The task is to set the biaxial strain in the (0001) plane so that the volume per atom of MgSiN2 (R3m) is 10.600 Å³, give or take 0.050 Å³. We use SCAN calculations in VASP. Only the following settings are possible for the runs: -1.5, 0, +1.5 and +3 %.

At 0 %, the first run gives 10.751 Å³.

It is known that stretching a crystal usually gives it more volume. The current value is too high, so the next setting was -1.5 %. This run gave 10.480 Å³. Between -1.5 % and 0 % there is no other setting. The target of 10.600 Å³ lies between their results, but neither is within the tolerance. The closest is -1.5 %, with 10.480 Å³. A linear estimate gives about -0.8 %.